The target for MnFeCoPt (Pmmm) is a volume per atom of 12.14 Å³, within 0.01 Å³. The setting to find is the biaxial strain in the (100) plane, and PBEsol calculations in Quantum ESPRESSO are used for it. Keep in mind that runs are restricted to -1, -0.5, 0, +0.5 and +1 %.

We start at 0 % and get 12.00 Å³. We are too low at the moment. Since stretching a crystal usually gives it more volume, +0.5 % is the sensible next step. It comes out at 12.07 Å³.

A linear estimate from the last two points puts the target near +1.00 %. We run the closest available setting, +1 %, and get 12.14 Å³. Good enough. The search is finished.

Every calculation mentioned above appears below, in running order.

```json
[
  {"strain (%)": 0, "volume per atom (Å³)": 12.00},
  {"strain (%)": 0.5, "volume per atom (Å³)": 12.07},
  {"strain (%)": 1, "volume per atom (Å³)": 12.14}
]
```